Among 13 crystals that contain magnesium, we seek a band gap of 2.82 eV, allowing a deviation of 0.30 eV. Calculations with TPSS in VASP proceed one candidate at a time. We take the crystal structures from relaxations carried out beforehand with r2SCAN.

Before any calculation, we have the mean atomic mass of every candidate, as follows.

| candidate | structure | mean atomic mass (u) |
|---|---|---|
| MgZnGeSb2 | P-6m2 | 81.2 |
| K2BaMgP2O8 | P-3m1 | 30.7 |
| MgHg3O4 | Pmmm | 86.3 |
| Mg3ZnS4 | P3m1 | 33.3 |
| MgSiAs2O8 | Amm2 | 27.5 |
| Mg3Zn3Se4S2 | Pmn2_1 | 54.1 |
| K2CaMgF6 | Fm-3m | 25.7 |
| Mg2SeS | Pmmn | 39.9 |
| MgAgP | P4/nmm | 54.4 |
| Mg6Te4SeS | P3 | 63.9 |
| MgZnCd2Se4 | Cm | 78.8 |
| KMgF3 | cubic perovskite | 24.1 |
| Mg2ZnCoF8 | P-1 | 27.1 |

The choice of the next candidate follows a trend seen in earlier results for crystals that contain magnesium: a higher mean atomic mass mostly comes with a smaller band gap. The first candidate is Mg2SeS, and its band gap comes out as 2.23 eV. Since the result falls short of the target, the next candidate has a lower mean atomic mass. We take Mg3ZnS4 (33.3 u) and find 2.93 eV. This crystal matches the target 2.82 eV and ends the search after two runs.